Which of 13 crystals of two elements has an electron–phonon coupling constant of 0.865, to within 0.030? I answer it with PBEsol in ABINIT, one candidate after another.

Here is the Drude plasma energy for each candidate, as known from earlier calculations.

```
candidate,Drude plasma energy (eV)
TiN (rock salt),7.920
VH2 (fluorite),5.177
ScB2 (P6/mmm),5.669
ZrH2 (I4/mmm),3.753
LiAl (Fd-3m),3.038
AlCo (CsCl type),4.054
RuSi (CsCl type),5.702
NbH2 (fluorite),6.006
HfH2 (I4/mmm),4.049
TaV (CsCl type),8.394
ZrRu (CsCl type),4.967
TaMo (CsCl type),8.183
NbC (rock salt),7.579
```

Among crystals of two elements, a higher Drude plasma energy mostly goes with a larger electron–phonon coupling constant, according to earlier results. That guides which candidate I try. My first calculation is for ZrH2 and gives 0.182. That is too low, so I take a crystal with a higher Drude plasma energy next: NbC, whose Drude plasma energy is 7.579 eV. It gives 0.845. It falls within the tolerance, so this crystal is the one, found after two runs.